For LuYN2 (P-3m1), we seek the pressure at which the lattice parameter a comes to 3.3651 Å within 0.0040 Å, using r2SCAN calculations in VASP 6.6.1. Calculations are available only at 0, 4, 8, 12 and 16 GPa, so the answer must be chosen from these settings.

In the first run, at 0 GPa, the value obtained is 3.4110 Å. Because pressure usually shortens the lattice parameters, a value that is too high calls for a move to 4 GPa. That setting gives 3.3866 Å. A straight line through the two latest results gives about 7.5 GPa for the target. The nearest available setting, 8 GPa, yields 3.3636 Å. This agrees with the target of 3.3651 Å within the tolerance, so the search ends after three runs.